Which of 10 films that contain bismuth has an ionisation energy of 4.38 eV, within 0.10 eV? To answer this, candidates are calculated one after another with LAK in VASP. Before these calculations, the structures were relaxed with a different method, r2SCAN.

Earlier calculations provide the band gap of each candidate, as listed below.

| candidate | crystal structure | film | band gap (eV) |
|---|---|---|---|
| InBiTe2(11-20) | R-3m | 9.0 Å | 0.36 |
| Ge2BiSbTe5(010) | Cm | 12.1 Å | 0.69 |
| KMgBi(100) | P4/nmm | 12.2 Å | 0.50 |
| Al2InBi2As(010) | Cm | 8.9 Å | 1.03 |
| MgBi2O6(100) | P4_2/mnm | 4.9 Å | 1.14 |
| TiCoBi(110) | half-Heusler | 4.2 Å | 0.32 |
| Al3GaBiAs3(11-20) | R3m | 10.3 Å | 0.76 |
| Ca2AuBi(110) | Heusler | 5.3 Å | 0.24 |
| BiSI(010) | Pnma | 4.2 Å | 2.73 |
| KBiS2(11-20) | R-3m | 6.1 Å | 1.02 |

For films that contain bismuth, earlier results show that a larger band gap mostly goes with a higher ionisation energy, and the choice of candidates followed this trend. We start with KMgBi(100), which gives an ionisation energy of 3.54 eV. The result is below the target, so we choose a crystal with a larger band gap, namely KBiS2(11-20) (1.02 eV). It gives 4.38 eV. The search stopped here, since this crystal gives the required value within the tolerance.